This part concerns GeTe (R3m). Using PBE calculations in CP2K, I search for the pressure at which its volume per atom is 26.3 Å³, give or take 0.1 Å³. I have set up calculations at 0, 1, 2, 3 and 4 GPa only. Settings between these values are not possible.

I started at 0 GPa, which gives 28.7 Å³. The value so far was too high. Since pressure lowers the volume per atom, I moved to 1 GPa, on the side this points to, and obtained 27.9 Å³.

On a linear estimate through the last two runs, the target lies at about 3.0 GPa. I used 3 GPa, the nearest available, and obtained 26.6 Å³. I kept going in the same direction, to 4 GPa, since the last step was not large enough. This gave 26.1 Å³. The results for 3 GPa and 4 GPa, two neighbouring settings, bracket the target of 26.3 Å³, but both are outside the tolerance, so the search ends without a match. My closest result is 26.1 Å³, for 4 GPa. A straight line between the two results meets the target at about 3.6 GPa.